We seek the biaxial strain in the (100) plane at which the in-plane stress of SiO2 (I-4m2) reaches -0.448 GPa within 0.080 GPa, using calculations with Vashishta in LAMMPS. Computations were restricted to -1.5, -0.75, +0.75 and +1.5 %.

Starting at +0.75 %, the result is 0.358 GPa. The value so far is too high. Since more stretching needs more tensile stress, the next setting is -1.5 %, which gives -0.786 GPa. A linear estimate from the last two runs puts the target at about -0.84 %. The nearest setting available is -0.75 %, which gives -0.396 GPa. This lies within tolerance, so the search stops after three runs.

All runs described above are listed below in the order in which they were performed.

```
strain (%)  in-plane stress (GPa)
0.75                        0.358
-1.5                       -0.786
-0.75                      -0.396
```